For W4Se3S5 (Pm), the biaxial strain in the (001) plane is sought at which the band gap comes to 0.565 eV, within 0.010 eV. Each run is a calculation with PBE+D3(BJ) in GPAW 26.7.0. The set of settings at which calculations were possible is limited to 0, +1, +2 and +3 %.

The search begins at 0 %, where the value obtained is 0.839 eV. A value that is too high at an extreme setting leaves only one direction open. Accordingly, +1 % was examined next, and it gave 0.806 eV.

The direction was correct but the step too small. A further run at +2 % yields 0.719 eV. A straight line through the preceding two runs meets the target at approximately +3.8 %. Since +3 % is the nearest setting available, the calculation is made there, giving 0.566 eV. The result is therefore within the tolerance, and the search concludes.

The complete sequence of runs is given in the table that follows, beginning with the earliest.

```
strain (%)  band gap (eV)
0                   0.839
1                   0.806
2                   0.719
3                   0.566
```